Finding a crystal with a wanted bulk modulus among crystals that contain antimony

This search goes through 12 crystals that contain antimony looking for a bulk modulus of 41 GPa within 1 GPa. The bulk modulus of each candidate comes from a separate PBE+D3(BJ) calculation in CP2K 2026.2. Earlier calculations give the volume per atom of all candidates, collected in the following table.

| candidate | volume per atom (Å³) |
|---|---|
| Al2GaSb3 (I-4m2) | 29.163 |
| Al4BiSb3 (Pmm2) | 29.858 |
| BiSb (rock salt) | 31.797 |
| InSb (zinc blende) | 35.507 |
| BiSb (NiAs type) | 32.203 |
| Al4SbAs3 (Pmm2) | 24.299 |
| GaIn2Sb3 (P3m1) | 33.386 |
| Al2SbAs (P-4m2) | 25.829 |
| AlSb (zinc blende) | 29.213 |
| Al3SbAs2 (I-4m2) | 24.773 |
| InAlSb2 (I-42d) | 32.038 |
| B2SbAs (P-4m2) | 15.670 |

For crystals that contain antimony, earlier calculations suggest that as volume per atom rises, bulk modulus tends to fall. The choice of the next candidate follows this trend.

We start with AlSb, which gives 53 GPa.

Above target. Going to a larger volume per atom, we calculate InAlSb2 (32.038 Å³) and get 48 GPa.

The result is above the target. Next is InSb, whose volume per atom is larger at 35.507 Å³, and it comes out at 41 GPa.

That matches 41 GPa within the tolerance, so this crystal is the one, found after three runs.